### Search for a target effective electron mass in a set of crystals of four elements

The aim is to find, among 15 crystals of four elements, a crystal whose effective electron mass is 0.716 mₑ to within 0.020 mₑ. Candidates are calculated one after another using r2SCAN in the unnamed plane-wave code. For each candidate, the band gap has already been calculated. These values are as follows.

| candidate | structure | band gap (eV) |
|---|---|---|
| Li6AsPO8 | Pm | 5.578 |
| Zn2AlAgO4 | I-42m | 0.767 |
| K4TiCO6 | C2 | 4.266 |
| GaInAg2O4 | C2/m | 0.848 |
| BaSrIn2O5 | Cc | 1.487 |
| Zn3Be2SeS4 | I-4m2 | 3.331 |
| MgZnC2N4 | P2/m | 2.480 |
| BaSrZr2O6 | Pmm2 | 3.811 |
| LiAl3As2Se2 | P-4m2 | 2.263 |
| AgHgAsTe3 | Cc | 1.006 |
| Cd2PbTe2Se | Cm | 1.186 |
| GaIn2AsP2 | Cm | 0.848 |
| MgAlInO4 | R3m | 3.312 |
| Mg2ZnCd3O6 | Cm | 0.824 |
| Sr2HfSiO6 | Fm-3m | 4.914 |

For crystals of four elements, previous results indicate that the effective electron mass is mostly larger where the band gap is larger. The choice of candidates is guided accordingly.

AgHgAsTe3 is calculated first. Its effective electron mass is 0.347 mₑ.

Since the value falls short of the target, the next candidate has a larger band gap. This is K4TiCO6 (4.266 eV), which yields 0.632 mₑ.

A linear estimate places the target at a band gap of about 5.227 eV. The closest remaining choice, Sr2HfSiO6 with 4.914 eV, returns 0.735 mₑ.

Since the value is sufficiently close to the target of 0.716 mₑ, this is the crystal that was being looked for. The search required three runs.